A crystal with a chosen Grüneisen parameter among crystals of space group P-4m2 that contain sulfur

Using PBEsol in Quantum ESPRESSO, we calculate the Grüneisen parameter of 10 crystals of space group P-4m2 that contain sulfur one after another until one reaches 0.577 within 0.020.

Earlier calculations report the Debye temperature of all candidates, and the table below summarises these values.

```
candidate	elastic Debye temperature (K)
Zn2SO	361.89
Be2TeS	442.72
Hf2SiGeS2	429.64
Cd2SeS	197.77
ZnBeS2	476.48
Zn2SeS	308.32
MgZnS2	339.37
ZnHgS2	228.95
Be2SeS	548.55
MgHgS2	210.90
```

Among crystals of space group P-4m2 that contain sulfur, a higher Debye temperature mostly goes with a larger Grüneisen parameter in earlier results. We use this trend to choose the next candidate.

The search begins with Be2SeS, which yields 0.846. To bring the value down, we select Be2TeS, whose Debye temperature of 442.72 K is lower, and obtain 0.849. The result for Be2TeS moves away from the target, against the rule of thumb, so Debye temperature alone does not determine the outcome. We continue the search. Since the result is too high, the next candidate has a lower Debye temperature. For MgZnS2 (339.37 K), we obtain 0.588. This crystal meets the requirement, and no further candidates need checking.